For TaGa (Cmmm), where does the transverse strain hit -0.81 %, to within 0.10 %, as we vary the strain along [010] under uniaxial stress? We find out with PBE in GPAW. What we have to work with is a fixed set of settings, namely -3, -1.5, +1.5 and +3 %.

We start at +1.5 %, which gives -0.42 %.

The value so far is too high, and since a crystal that is stretched in one direction usually shrinks across it, the next setting to try is +3 %, which gives -0.80 %.

So we have hit the target of -0.81 % within the tolerance, and it took two runs in total.